This search looks among 15 cadmium-doped crystals for one whose substitution energy is 3.8 eV within 0.2 eV, calculating candidates one by one with PBEsol in VASP. The candidates and their changes in volume per atom, known from earlier calculations, are listed below.

```
candidate    crystal structure                                                               defect  change in volume (%)
Al2CuIr                   Cmme  Cd-doped, +1.2% biaxial strain in the (010) plane, cell of 32 atoms                 1.247
Sc4AlN5                   R-3m                                           Cd-doped, cell of 40 atoms                 2.252
Zn4HgTe5                   I-4                                           Cd-doped, cell of 40 atoms                −0.031
Ag3Sb                     Pmm2                                           Cd-doped, cell of 32 atoms                 0.765
InAlSb2                    R3m                                           Cd-doped, cell of 28 atoms                 0.644
Zn3SeS2                   Imm2                                           Cd-doped, cell of 30 atoms                 1.623
MgZn3Se2S2                P3m1                                           Cd-doped, cell of 32 atoms                 1.581
Li3MgAl4                 P-4m2                                           Cd-doped, cell of 32 atoms                 1.980
Mg4ZnO5                   Immm                                           Cd-doped, cell of 50 atoms                 1.657
Na2SO4                    Fddd                                           Cd-doped, cell of 28 atoms                 3.361
Cr4AlGaC2                P-6m2                                           Cd-doped, cell of 32 atoms                 1.467
Sc2GaN3                  P-3m1                                           Cd-doped, cell of 24 atoms                 2.936
Al3Ga2In3N8               P3m1                                           Cd-doped, cell of 48 atoms                 1.255
Al3Cu2Ir                  Cmmm                                           Cd-doped, cell of 24 atoms                 1.725
Au5Sb                      R32                                           Cd-doped, cell of 24 atoms                −1.442
```

Since earlier results for cadmium-doped crystals show a larger change in volume per atom mostly accompanying a higher substitution energy, the search among them relied on this tendency.

The search starts with Cd-doped Al3Ga2In3N8, for which the substitution energy is 3.2 eV. To raise the result, we choose a crystal with a larger change in volume per atom, Cd-doped Mg4ZnO5 at 1.657 %, which gives 1.4 eV. The result for Cd-doped Mg4ZnO5 moved away from the target, against the rule of thumb, so the change in volume per atom is not all that counts. The search continues. To raise the result, we choose a crystal with a larger change in volume per atom, Cd-doped Na2SO4 at 3.361 %, which gives 3.8 eV. Since this result lies within the tolerance, the crystal is the one sought, and no further candidates were needed.